Using revPBE in GPAW, we calculate the minimum direct gap of 9 crystals that contain nitrogen one by one until a value of 1.413 eV, within 0.200 eV, is found. The crystal structures used here had been relaxed beforehand with PBEsol.

The table below gives the mean atomic mass of each candidate, which is known beforehand.

\begin{tabular}{lrr}
\hline
candidate & structure & mean atomic mass (u) \\
\hline
BN & wurtzite & 12.4 \\
Si5PbN8 & I-4 & 32.8 \\
YScGaN3 & Imm2 & 40.9 \\
ScInN2 & P4/mmm & 46.9 \\
GaAlN2 & R3m & 31.2 \\
Si2N2O & Cmc2\_1 & 20.0 \\
SiGeN2O & P2\_1 & 28.9 \\
GaInN2 & P3m1 & 53.1 \\
Si2GeN4 & Imma & 26.4 \\
\hline
\end{tabular}

Earlier results for crystals that contain nitrogen show that those with a higher mean atomic mass mostly have a smaller minimum direct gap. We use this to guide the choice among the candidates.

Our first calculation is for Si5PbN8, and the result is 2.478 eV. We are above the target, so a crystal with a higher mean atomic mass comes next. For YScGaN3, with 40.9 u, the value is 1.690 eV. If the value changed linearly with the mean atomic mass, the target would lie at about 43.7 u. Of the candidates still open, ScInN2 (46.9 u) is the closest, and it gives 0.911 eV. The outcome of this search is negative. Judging from the values already obtained and from the rule that guided the choice of candidates, the crystal sought would have a mean atomic mass somewhere between 40.9 u and 46.9 u. Among the candidates not yet tried, there is none in this range. The closest value we obtained was 1.690 eV, for YScGaN3.